The aim is to find, among 11 crystals of space group Pmm2, one with a minimum direct gap of 2.2 eV within 0.1 eV. Candidates are calculated one after the other with PBE0@PBE in GPAW 26.7.0. All calculations start from structures relaxed with PBEsol.

The following table lists the mean atomic mass of each candidate, which is already available.

| candidate | mean atomic mass (u) |
|---|---|
| SrCaHf2O6 | 58.1 |
| BaSn2PbO6 | 67.8 |
| LuGaAsP | 87.6 |
| Al3InAs2P2 | 50.9 |
| Rb2TaNbO6 | 54.1 |
| LaNbPb2O6 | 74.2 |
| Ca2NbBiO6 | 47.8 |
| ZrHfTeO3 | 74.2 |
| Zn3HgTe2Se2 | 101.2 |
| AlInAsP | 61.9 |
| Zn4TeSe2S | 72.4 |

The choice is guided by earlier results for crystals of space group Pmm2, in which a higher mean atomic mass mostly coincides with a smaller minimum direct gap. The search begins with Al3InAs2P2. Its minimum direct gap is 2.7 eV. The value is too high, so we turn to SrCaHf2O6, whose mean atomic mass is higher at 58.1 u. Its result is 6.5 eV. The result for SrCaHf2O6 moved away from the target, against the rule of thumb, so the mean atomic mass is not all that counts. The search continues. Being above the target, this calls for a higher mean atomic mass. Zn3HgTe2Se2, at 101.2 u, gives 1.9 eV. This is too low, so a crystal with a lower mean atomic mass is next: LuGaAsP, with a mean atomic mass of 87.6 u. It gives 2.2 eV. This crystal satisfies the tolerance and is the one looked for, and the search concludes after four runs.